Aim: among 16 films that contain oxygen, find one with an ionisation energy of 6.757 eV, within 0.100 eV. Candidates are calculated one by one with r2SCAN in the unnamed code. Mean nearest-neighbour distance of each candidate, from earlier calculations:

| candidate | crystal structure | film | mean nearest-neighbour distance (Å) |
|---|---|---|---|
| ScTaO4(010) | C2/c | 5.4 Å | 1.8976 |
| LaSbO4(010) | Pbcn | 19.4 Å | 2.0319 |
| ThGeO4(001) | I4_1/a | 14.3 Å | 1.8653 |
| CdO(10-10) | wurtzite | 9.4 Å | 2.1305 |
| MgO(110) | rock salt | 4.5 Å | 2.0515 |
| Ag2SO3(001) | P2_1/c | 9.4 Å | 1.7613 |
| Th2CeO6(001) | Immm | 17.5 Å | 2.3385 |
| LaBiTeO2(100) | I4mm | 8.1 Å | 2.3818 |
| MgAlInO4(11-20) | R3m | 8.3 Å | 1.9082 |
| Sr2FeCuSO3(100) | P4/nmm | 7.7 Å | 2.1414 |
| WSiO4(110) | I4_1md | 4.3 Å | 1.7187 |
| YAlO3(11-20) | R-3c | 8.0 Å | 1.9270 |
| Ga2CO(11-20) | R3m | 6.6 Å | 1.9088 |
| Nb2Cu3O8(001) | P-1 | 11.5 Å | 1.8810 |
| BaNiO3(11-20) | P6_3mc | 11.2 Å | 2.0205 |
| Na2LiRh3O6(010) | C2/m | 9.4 Å | 2.0548 |

For films that contain oxygen, mean nearest-neighbour distance and ionisation energy have mostly moved in opposite directions in earlier results: a larger mean nearest-neighbour distance, a lower ionisation energy. Candidates are picked accordingly.

First candidate: ThGeO4(001), with an ionisation energy of 7.037 eV. Since the value is above the target, MgAlInO4(11-20) follows, with its larger mean nearest-neighbour distance of 1.9082 Å. It gives 5.918 eV. The last two results, joined by a straight line, place the target near a mean nearest-neighbour distance of 1.8760 Å. Of the remaining candidates, Nb2Cu3O8(001) (1.8810 Å) is closest. Result 7.553 eV. A larger mean nearest-neighbour distance should lower the result. Candidate ScTaO4(010) (1.8976 Å) gives 6.663 eV. The target was 6.757 eV, and this crystal meets it. Search stopped after four runs.